For Si5Ge3 (P-43m), the aim is a volume per atom of 20.345 Å³, within 0.040 Å³. The biaxial strain in the (110) plane is varied, and each setting is calculated with Tersoff in LAMMPS 22 Jul 2025. The accessible settings are limited to -3, -2, -1 and 0 %.

The initial run is made at 0 % and gives 20.954 Å³.

Because stretching a crystal usually gives it more volume, the search can respond to a value that is too high in a definite way. It continues with -2 %. That run gives 20.349 Å³.

This result is within the tolerance. No further run is needed.